We have 8 sheets that contain niobium. We want one with a work function of 5.7 eV, give or take 0.1 eV. Each candidate is calculated in turn with r2SCAN+rVV10 in VASP.

The following table lists the mean nearest-neighbour distance of the candidates. All values come from earlier calculations.

| candidate | form | mean nearest-neighbour distance (Å) |
|---|---|---|
| NbWSe2S2 | 2 layers | 2.46 |
| NbWMoS6 | 2 layers | 2.41 |
| NbWS4 | 2 layers | 2.42 |
| NbMoS4 | 2 layers | 2.42 |
| NbS2 | 2 layers | 2.47 |
| NbTe2 | single layer | 2.81 |
| NbWTe4 | single layer | 2.74 |
| NbSe2 | single layer | 2.60 |

The trend holds within sheets that contain niobium. Earlier results link a larger mean nearest-neighbour distance to a smaller work function in most cases. So the mean nearest-neighbour distance guides the choice. First candidate: NbMoS4, with a work function of 6.2 eV. The last result is too high. So the next candidate has a larger mean nearest-neighbour distance: NbSe2, at 2.60 Å. It gives 5.7 eV. The target was 5.7 eV. This crystal meets it, so the search stops here.